Finding the strain along [11-20] under uniaxial stress that gives WMoSe3S (P3m1) a chosen uniaxial stress

The question here is at which strain along [11-20] under uniaxial stress the uniaxial stress of WMoSe3S (P3m1) reaches −3.27 GPa, to within 0.30 GPa. We answer it with MACE-MPA-0+D3(BJ) calculations in MACE. The calculations can only be run at the following settings: -1.6, -0.8, +0.8 and +1.6 %.

A first run at −0.8 % returns −1.67 GPa.

The result so far is too high. Since more stretching needs more tensile stress, the next setting should lie on the side that corrects this, so we ran −1.6 %, which gave −3.44 GPa.

The value is within the tolerance, which completes the search after two runs.

Interpolated between the runs we have, a value of exactly −3.27 GPa lies at about −1.523 %.